Reaching a target volume per atom in Mg2Zn2SeS3 (P3m1) by varying the biaxial strain in the (0001) plane

To find the biaxial strain in the (0001) plane at which Mg2Zn2SeS3 (P3m1) has a volume per atom of 22.00 Å³, within 0.04 Å³, a series of PBEsol calculations was run in Quantum ESPRESSO. Only the settings -1.6, -0.8, 0, +0.8 and +1.6 % were available for the runs.

A first calculation at 0 % returns 21.61 Å³.

At this point the result is too low. It is known that stretching a crystal usually gives it more volume. This points the search toward +1.6 %, where the value is 22.01 Å³.

This meets the target of 22.00 Å³ within the tolerance, so the search stops after two runs.

Interpolation between the calculated runs gives about +1.560 % as the setting for exactly 22.00 Å³.